## Finding the pressure at which CsHgF3 (cubic perovskite) reaches a chosen lattice parameter a

This part asks at which pressure the lattice parameter a of CsHgF3 (cubic perovskite) comes to 4.421 Å, with a tolerance of 0.009 Å. To answer this, calculations were run with r2SCAN in VASP. Only a fixed set of settings is available for the runs, namely 0, 2.5, 5 and 10 GPa.

The value at 0 GPa, the first setting tried, is 4.597 Å. At this stage the value is too high. Since pressure usually shortens the lattice parameters, the search moved to 2.5 GPa, and the calculation there gave 4.540 Å. Following a straight line through the last two points, the target should be reached at about 7.7 GPa. At 10 GPa, the closest setting available, the result is 4.415 Å. This result is close enough to the target of 4.421 Å, and the search stops after three runs.

For reference, the runs described so far are summarised below in the order in which they were done.

```
pressure (GPa)  a (Å)
0               4.597
2.5             4.540
10              4.415
```